Biaxial strain in its plane as a route to a target minimum optical phonon frequency in NbSe2 (single layer)

The question here is the biaxial strain in its plane at which NbSe2 (single layer) attains a minimum optical phonon frequency of 118.35 cm⁻¹, within 0.50 cm⁻¹, and it is answered by calculations with PBE in VASP 6.6.1. Runs could be performed at -2.4, -1.2, 0, +1.2 and +2.4 % and at no other settings.

The search begins at -1.2 %, which gives 126.54 cm⁻¹. A second run at +1.2 % is needed, because the value is too high and one run does not reveal which way to move. It gives 122.01 cm⁻¹. On a straight line through the two latest results, the target falls at about +3.1 %, and the run at +2.4 %, the nearest available setting, gives 118.24 cm⁻¹. That result is within the tolerance, and no further runs were needed.